At which biaxial strain in the (001) plane does the minimum direct gap of Al3BN4 (P-43m) reach 3.22 eV, within 0.02 eV? Calculations with PBE in Quantum ESPRESSO 7.5 are used to find it. Geometries were taken from a prior relaxation with PBEsol. The choice of setting is restricted to 0, +1.2, +2.4 and +3.6 %.

Starting at 0 % gives 3.37 eV.

Too high at the extreme setting, so the next run moves inward. At +1.2 % the result is 3.22 eV. At +1.2 %, the result is 3.22 eV, which meets the target of 3.22 eV. This took two runs.